### Search among crystals that contain antimony for a given longitudinal speed of sound

This entry seeks a crystal with a longitudinal speed of sound of 4.956 km/s, within 0.100 km/s, among 10 crystals that contain antimony. Each candidate is calculated in turn with MACE-MPA-0, using MACE 0.3.16.

Values of the volume per atom from earlier calculations are given for each candidate in the table below.

| candidate | structure | volume per atom (Å³) |
|---|---|---|
| BaNbSbO6 | P312 | 16.51 |
| Al2In2SbAs2P | Pmm2 | 26.89 |
| SrHfZnCd3Sb4 | Pm | 26.85 |
| TaNb2Sb | Ama2 | 18.69 |
| TaSbO5 | P1 | 14.23 |
| KNi2Sb2P2 | Immm | 22.96 |
| Ag12Sn3Sb | Pmm2 | 19.62 |
| TaAg2SbO6 | R-3 | 12.52 |
| Rh2Sb | antifluorite | 18.23 |
| AlGaSbAs | P3m1 | 26.49 |

For crystals that contain antimony, earlier calculations indicate that the longitudinal speed of sound is mostly lower where the volume per atom is larger. The selection of candidates follows this trend.

1. Starting with TaAg2SbO6, one obtains 5.587 km/s.
2. With the result above the target, TaSbO5 follows, having a volume per atom of 14.23 Å³, which is larger. Its result is 6.739 km/s.
3. The value for TaSbO5 departs from the target rather than approaching it, so the volume per atom is only a partial guide. With the result above the target, KNi2Sb2P2 follows, having a volume per atom of 22.96 Å³, which is larger. Its result is 3.688 km/s.
4. A straight line through the last two results puts the target at a volume per atom of about 19.33 Å³. Of the candidates left, Ag12Sn3Sb comes nearest (19.62 Å³), and it gives 3.097 km/s.
5. Ag12Sn3Sb does not follow the expected tendency: its result moves away from the target, so factors other than the volume per atom play a part. With the result below the target, BaNbSbO6 follows, having a volume per atom of 16.51 Å³, which is smaller. Its result is 5.023 km/s.

That result is within the tolerance, and this crystal is therefore the one sought.